**Matching a required band gap within crystals of space group I-42m that contain tellurium**

There are 16 crystals of space group I-42m that contain tellurium to choose from, and the goal is a band gap of 0.77 eV within 0.08 eV. Candidates are calculated in turn with r2SCAN in the unnamed code. Here is the formation energy of each candidate, taken from earlier calculations:

```
candidate,formation energy (eV/atom)
In2HgTe4,-0.4083
Ga2HgTe4,-0.3594
Cu2HgSiTe4,-0.1504
Zn2AlAgTe4,-0.4970
Mg2AlCuTe4,-0.7187
ZnAu2SnTe4,-0.1916
AlNi2AgTe4,-0.1776
Mg2AlAgTe4,-0.7455
Mg2ZnHgTe4,-0.7080
Cu2HgPbTe4,-0.1564
Zn2AlAuTe4,-0.4563
Zn2AlCuTe4,-0.4960
TiCu2HgTe4,-0.3129
TlAgHg2Te4,-0.1826
Ga2TlCuTe4,-0.1869
CdAu2SiTe4,-0.1498
```

Earlier results for crystals of space group I-42m that contain tellurium show that those with a higher formation energy mostly have a smaller band gap. That guides the choice of the next candidate.

For CdAu2SiTe4, the first candidate, the result is 0.00 eV.

That is too low, so the next pick has a lower formation energy: Ga2HgTe4, with -0.3594 eV/atom. It gives 0.78 eV.

This is close enough to 0.77 eV, and the search ends here after two runs.